Using HSE06 in VASP, we search for the thickness of a film with (110) faces that brings the band gap of HgTe (zinc blende) to 2.02 eV, accepting any result within 0.05 eV. We did not relax the structures with the same method. They had been relaxed with PBEsol before these calculations. The available settings are 4.6, 6.9, 9.2 and 11.5 Å, and any answer must come from this list.

Our first calculation was done at 11.5 Å. It gives 1.01 eV.

The first run already used the setting at the end of the range, and its value came out too low. Only settings on one side remain, so the next run used 6.9 Å, which gave 1.42 eV.

The change went the right way but fell short. Moving on to 4.6 Å gives 1.99 eV.

This result is inside the tolerance, so the search is complete.